The aim is to find, among 9 barium vacancies in crystals that contain oxygen, one with a defect formation energy of 8.25 eV, within 0.20 eV. Candidates are calculated one after the other with SevenNet-0 in SevenNet 0.13.0.

Earlier calculations give the maximum shift of a host atom of each candidate:

```
candidate   crystal structure                                                                 defect  max. shift of a host atom (Å)
Ba2TaBiO6                I4/m                                           Ba vacancy, cell of 29 atoms                            0.6
Ba2TiTaO6              P4/mmm                                           Ba vacancy, cell of 29 atoms                            0.3
Ba2ZrTiO6               Fm-3m                                           Ba vacancy, cell of 29 atoms                            0.1
BaO2                     Immm  Ba vacancy, −1.6% biaxial strain in the (100) plane, cell of 23 atoms                            0.3
Ba3HfPb2O9             P4/mmm                             Ba vacancy (site 1 of 2), cell of 29 atoms                            0.2
Ba3ZrSnO7                I4mm                             Ba vacancy (site 1 of 3), cell of 23 atoms                            0.1
Ba2ZrSnO6              P4/mmm                                           Ba vacancy, cell of 29 atoms                            0.1
Ba3Ti2TaO9             P4/mmm                             Ba vacancy (site 1 of 2), cell of 29 atoms                            0.2
BaZrO3       cubic perovskite                                           Ba vacancy, cell of 34 atoms                            0.2
```

Among barium vacancies in crystals that contain oxygen, a larger maximum shift of a host atom has mostly gone with a lower defect formation energy in earlier results. The search uses this as a guide.

Run 1: the Ba vacancy in Ba2TiTaO6, with a defect formation energy of 2.55 eV. The value is too low. The candidate the Ba vacancy in Ba2ZrTiO6 has a smaller maximum shift of a host atom, 0.1 Å, and its result is 8.19 eV. With this result inside the tolerance, the crystal is identified and the search is complete after two runs.